Which of the crystals that contain aluminium has the formation energy we want

We have 11 crystals that contain aluminium and want one whose formation energy is -1.517 eV/atom, give or take 0.080 eV/atom. We calculate the formation energy for one candidate after another with SevenNet-l3i5 in SevenNet 0.13.0.

We know the mean nearest-neighbour distance of every candidate from earlier calculations. The table shows them.

| candidate | mean nearest-neighbour distance (Å) |
|---|---|
| Sc2AlInO6 (P-6m2) | 2.0145 |
| AlGaInBN4 (Pm) | 1.7890 |
| AlCuAg (R3m) | 2.6259 |
| V12Al3Sn (Fm-3) | 2.4367 |
| ScAlGaInS6 (R3) | 2.4573 |
| Al2InAsP2 (P3m1) | 2.4485 |
| AlInCu2O4 (P312) | 1.9150 |
| Y3Sc2AlN6 (P2/m) | 2.2777 |
| TiNbAl2Co8 (P3m1) | 2.4203 |
| Al2GaSbAs2 (I-4m2) | 2.5414 |
| LiAl4Cu3O8 (C2) | 1.8162 |

For crystals that contain aluminium, earlier results tell us something useful: when the mean nearest-neighbour distance is larger, the formation energy is mostly higher too. So we let the mean nearest-neighbour distance steer the search.

Our first calculation, for Al2GaSbAs2, gives a formation energy of -0.319 eV/atom.

The result is above the target, so we go for a smaller mean nearest-neighbour distance. With Sc2AlInO6, at 2.0145 Å, we get -2.804 eV/atom.

A straight line through the last two results puts the target at a mean nearest-neighbour distance of about 2.2874 Å. Of the crystals left, Y3Sc2AlN6 comes nearest, at 2.2777 Å, and gives -1.586 eV/atom.

Here we find it: this is the crystal we are after.